Among 15 films that contain fluorine, we search for one with an electron affinity of 1.415 eV within 0.100 eV. Candidates are computed one by one using PBEsol in Quantum ESPRESSO.

Earlier calculations give the band gap of each candidate, as listed below.

| candidate | crystal structure | film | band gap (eV) |
|---|---|---|---|
| CaLiAlF6(11-20) | P312 | 7.5 Å | 6.297 |
| SrCdF4(11-20) | R-3m | 5.9 Å | 3.855 |
| Sr10N5Cl2F3(001) | – | 13 Å, Cl at the surface | 1.204 |
| Si3F(111) | – | 9 Å, H-capped, F at the surface | 0.766 |
| KHF2(100) | I4/mcm | 8.4 Å | 6.836 |
| LiAgF2(11-20) | P6_3/mmc | 4.4 Å | 1.943 |
| LaH2F(11-20) | P6/mmm | 4.1 Å | 3.073 |
| LaSeF(11-20) | P6_3/mmc | 6.3 Å | 1.804 |
| LiAlF4(110) | P-43m | 8.8 Å | 6.606 |
| TiTl2F6(11-20) | P-3m1 | 8.8 Å | 3.717 |
| CaCdF4(100) | C2/m | 6.2 Å | 4.396 |
| Mg3BrF5(110) | – | 10 Å, Br at the surface | 1.115 |
| Li3Al3H2F10(110) | – | 9 Å, H at the surface | 5.532 |
| ZnCdNF(11-20) | P3m1 | 6.8 Å | 0.150 |
| Al4N3F3(100) | C2 | 16.2 Å | 1.679 |

Among films that contain fluorine, a larger band gap has mostly gone with a smaller electron affinity in earlier results. The choice of candidates follows this trend. The first candidate, TiTl2F6(11-20), gives an electron affinity of 3.988 eV. Since the value is too high, LiAlF4(110) is tried next, having a larger band gap of 6.606 eV. It yields 3.048 eV. A larger band gap is needed, and KHF2(100) (6.836 eV) is calculated next, returning 1.415 eV. The result matches the target of 1.415 eV, so this crystal is the one sought.